Calculations with PBE+D3(BJ), carried out in the unnamed code, were used to determine the biaxial strain in the (010) plane at which the mean nearest-neighbour distance of BiSb3Te5Se (Cm) equals 2.9866 Å within 0.0006 Å. Results exist for the settings 0, +0.8, +1.6 and +2.4 % only. Intermediate settings were not computed.

Starting at 0 %, the value obtained is 2.9739 Å.

As stretching a crystal usually moves its atoms apart, and the value obtained so far was too low, the search continued with +0.8 %. The result was 2.9794 Å.

A straight line through the last two runs reaches the target at about +1.85 %. The nearest available setting is +1.6 %, which gives 2.9839 Å.

A linear estimate from the last two results places the target near +2.08 %. The closest setting, +2.4 %, gives 2.9866 Å.

As the result falls within the tolerance, the search is complete.